For BaClF (P4/nmm), the aim is a volume per atom of 24.35 Å³, within 0.01 Å³, by adjusting the strain along [110] under uniaxial stress. Each run is calculated with PBE in VASP 6.6.1. Calculations are available only at -0.5, 0, +0.5 and +1 %.

At -0.5 %, the first run yields 24.26 Å³.

Since stretching a crystal usually gives it more volume and the present value is too low, +0.5 % is the natural next setting. It yields 24.35 Å³.

The result meets the target of 24.35 Å³ within the tolerance, so the search stops here.